Exercise: at which biaxial strain in the (001) plane does the mean nearest-neighbour distance of TaV2 (cubic Laves) reach 2.6274 Å, within 0.0010 Å? Calculations with PET-OMAD-S in UPET 0.3.1 answer this. Only the settings 0, +1, +2 and +3 % can be used for runs.

We begin at 0 % and obtain 2.6352 Å. Since the first run sat at the end of the range and came out too high, the search can move in one direction only. Step: +2 %, giving 2.6195 Å.

By a straight line through the last two runs, the target lies at about +1.0 %. Running +1 %, the closest available, yields 2.6272 Å. Close enough to 2.6274 Å, within the tolerance. Done.